Finding a crystal with a set density among crystals of space group I-4

Using PET-MAD-S 1.6 in UPET 0.3.1, I calculate the density of one candidate at a time, looking among 9 crystals of space group I-4 for a value of 6.0 g/cm³ within 0.1 g/cm³.

Known values of the mean atomic mass for the candidates:

| candidate | mean atomic mass (u) |
|---|---|
| AlGaAg2Se4 | 78.54 |
| Al2CdS4 | 42.09 |
| ZnAg2SiS4 | 54.68 |
| In2HgSe4 | 106.59 |
| Mg2SiSnN4 | 31.43 |
| ScInAg2S4 | 62.97 |
| Li2AlInTe4 | 83.26 |
| AlGaIn2P4 | 56.28 |
| ZnCdSn2Sb4 | 112.78 |

Within crystals of space group I-4, earlier results link a higher mean atomic mass to a higher density in most cases. I let this steer the search. The search begins with AlGaAg2Se4, with a density of 5.3 g/cm³. Too low. I pick In2HgSe4, with a higher mean atomic mass of 106.59 u, and get 6.0 g/cm³. At 6.0 g/cm³, In2HgSe4 meets the target of 6.0 g/cm³, after two runs.